Search among crystals that contain lithium for a set band gap

Using Elk 10.4.9 with PBEsol, we calculate the band gap of 10 crystals that contain lithium one by one until one comes to 1.705 eV, within 0.100 eV. Structures used here come from earlier relaxations with LDA.

The mean atomic masses of the candidates, known in advance, are:

```
candidate              mean atomic mass (u)
NaLi2Bi (Heusler)                     61.46
NaLiO (P6_3/mmc)                      15.31
LiZnN (P-43m)                         28.78
Li2AuAs (Heusler)                     71.44
KLi2BN2 (I4/mmm)                      15.30
Li2CuBi (Heusler)                     71.60
CsLiO (P6_3/mmc)                      51.95
Li2AuBi (Heusler)                    104.96
LiZnAs (half-Heusler)                 49.08
LiZnP (half-Heusler)                  34.43
```

The choice is guided by earlier results for crystals that contain lithium: where the mean atomic mass is higher, the band gap is mostly smaller.

1. The first candidate is NaLiO, and its band gap comes out as 3.425 eV.
2. Since the value is above the target, we turn to CsLiO, with a higher mean atomic mass of 51.95 u. It returns 1.738 eV.

This crystal falls within the tolerance and is therefore the match. The search took two runs.